Which of 8 germanium-doped crystals has a substitution energy of 1.7 eV, within 0.2 eV? We calculate the substitution energy one candidate at a time with PBE in Quantum ESPRESSO 7.5.

Earlier calculations already provide the distance to the site's neighbours for every candidate, listed here.

| candidate | crystal structure | defect | mean distance to neighbours (Å) |
|---|---|---|---|
| AlBAs2 | R3m | Ge-doped, cell of 28 atoms | 2.57 |
| RuSbAs | Pmn2_1 | Ge-doped, −1% biaxial strain in the (010) plane, cell of 24 atoms | 2.56 |
| Al2PN | R-3m | Ge-doped, cell of 28 atoms | 2.56 |
| GaIn3Br3 | Pm-3m | Ge-doped, cell of 28 atoms | 2.97 |
| GaN | wurtzite | Ge-doped, cell of 36 atoms | 2.29 |
| AlOs2W | Heusler | Ge-doped, cell of 32 atoms | 2.63 |
| Al2GaInO6 | R3 | Ge-doped, cell of 40 atoms | 1.97 |
| Na3BP2 | P2_1/c | Ge-doped, cell of 24 atoms | 1.95 |

For germanium-doped crystals, earlier results link a larger distance to the site's neighbours to a lower substitution energy in most cases. Candidates are picked with this in mind.

The first candidate is Ge-doped GaIn3Br3, and its substitution energy comes out as -0.1 eV. This is too low, so the next candidate has a smaller distance to the site's neighbours: Ge-doped AlOs2W, with 2.63 Å. It gives 1.8 eV. The result is close enough to 1.7 eV, and this crystal completes the search.